The aim is to find the share of Mo replaced by W at which the mean nearest-neighbour distance of Mo (bcc) comes to 2.747 Å, within 0.001 Å, using r2SCAN calculations in VASP. The accessible settings are limited to 0, 25, 50, 75 and 100 %, and no intermediate values can be run.

A first run at 25 % yields 2.736 Å. This is too low, and one run does not show which way to go, so a second run is made at 0 %. It gives 2.732 Å.

Next, a linear estimate through the last two runs gives about 94 %, so the run is made at 100 %, the nearest available. It gives 2.747 Å. The search is complete, since this value is within the tolerance.